Screening of crystals of space group R-3 for elastic constant C11

Among 11 crystals of space group R-3, a crystal with an elastic constant C11 of 149.31 GPa within 8.00 GPa is sought. The elastic constant C11 is obtained for one candidate after another from PBE calculations in Quantum ESPRESSO 7.5.

For each candidate, the formation energy is already known from previous calculations and is listed below.

| candidate | formation energy (eV/atom) |
|---|---|
| BePdF6 | -1.843 |
| LiBiO3 | -1.178 |
| Li2WGeO6 | -1.986 |
| Sc2AlBiO6 | -2.657 |
| Li2TaSbO6 | -2.149 |
| Li2NbBiO6 | -1.864 |
| La2AlBiO6 | -2.660 |
| Li2TaNbO6 | -2.629 |
| CaPdBr6 | -0.922 |
| Li2MgC2O6 | -1.971 |
| MgGeO3 | -2.084 |

The selection relies on a trend seen in earlier results for crystals of space group R-3: those with a higher formation energy mostly have a lower elastic constant C11.

Starting with Li2WGeO6, the calculation yields an elastic constant C11 of 288.30 GPa.

Since the result exceeds the target, the next candidate should have a higher formation energy. This is LiBiO3 (-1.178 eV/atom), which gives 154.42 GPa.

This crystal matches the target of 149.31 GPa within the tolerance. The search ends after two runs.